Which of 11 crystals of three elements has a mean nearest-neighbour distance of 2.316 Å, within 0.030 Å? The mean nearest-neighbour distance is calculated for one candidate at a time with PBE in SIESTA.

The mean atomic mass of each candidate is known in advance and given below.

| candidate | mean atomic mass (u) |
|---|---|
| Co4PdSi10 (I4/mmm) | 41.53 |
| CaInAs (P-62m) | 76.61 |
| SrMg2As2 (P-3m1) | 57.21 |
| NaCoO2 (R-3m) | 28.48 |
| Sr3MgO4 (Pm-3m) | 43.90 |
| WMo2Si6 (C222) | 60.47 |
| Mg2CdN2 (P-3m1) | 37.81 |
| Cs2TeI6 (Fm-3m) | 128.31 |
| Pb2SeS (Pmmn) | 131.36 |
| ZnCd3Se4 (P3m1) | 89.81 |
| KMoS2 (P-1) | 49.79 |

The choice follows a trend from earlier results for crystals of three elements: where the mean atomic mass is higher, the mean nearest-neighbour distance is mostly larger as well.

For WMo2Si6, the first candidate, the calculated mean nearest-neighbour distance is 2.576 Å. The result lies above the target. A crystal with a lower mean atomic mass comes next, Mg2CdN2 (37.81 u), and gives 2.212 Å. Drawing a straight line through the last two points gives a mean atomic mass of about 44.28 u for the target. Sr3MgO4, with 43.90 u, is the nearest remaining candidate and gives 2.529 Å. The last result is above the target, so Co4PdSi10 follows, whose mean atomic mass of 41.53 u is lower. It yields 2.332 Å. This crystal is the match, and the search concludes.